## Ba2MnCrO6 (P-3m1): finding the biaxial strain in the (0001) plane that gives a chosen volume per atom

For Ba2MnCrO6 (P-3m1), the aim is a volume per atom of 13.86 Å³ within 0.04 Å³. The biaxial strain in the (0001) plane is varied, and each setting is calculated with PBE in VASP. The calculations are restricted to the following settings: -1, 0, +1 and +2 %.

Starting at +2 %, we obtain 14.38 Å³.

Because stretching a crystal usually gives it more volume, a result that is too high tells us which side of the range to try next. We therefore choose 0 % and obtain 13.89 Å³. The result is close enough to the target of 13.86 Å³, and the search stops after two runs.